### Which pressure gives GaInSb2 (P3m1) the change in volume per atom we want

For GaInSb2 (P3m1), I look for the pressure at which the change in volume per atom comes to -3.2 %, within 0.3 %, using PET-OMAD-S in UPET. The available runs cover 1.5, 3, 4.5 and 6 GPa, with nothing in between.

The first result, at 4.5 GPa, is -8.1 %.

That falls short of the target, but one run alone does not show which way to go. At 1.5 GPa I get -3.2 %.

That meets the target: at 1.5 GPa the value is -3.2 %, after two runs in all.